For Ge2SiN4 (Pm), I searched for the biaxial strain in the (001) plane that gives a band gap of 2.78 eV within 0.02 eV, using calculations with PBEsol in GPAW. I could only run the calculations at 0, +1, +2 and +3 %.

I started at +2 % and got 2.61 eV. Since the result was too low and a single run did not show the direction, I ran a second calculation at 0 %, which gave 2.90 eV.

I drew a straight line through my last two results, which crosses the target near +0.8 %. The nearest setting available was +1 %, giving 2.78 eV. Because this result is within the tolerance of the target, I did not need any further runs.